Ga3Sb2P (P3m1): the pressure that gives a chosen density

The density of Ga3Sb2P (P3m1) is to be brought to 5.33 g/cm³, within 0.02 g/cm³, by choosing the pressure. The calculations use VASP with PBE+rVV10L. Calculations can be done at 0, 1.5, 3 and 4.5 GPa and at no other setting.

At 1.5 GPa, the first run gives 5.20 g/cm³. It is known that pressure raises the density. With the current value too low, the search continues at 3 GPa, which yields 5.32 g/cm³. With this value the target of 5.33 g/cm³ is met, and no further run is needed.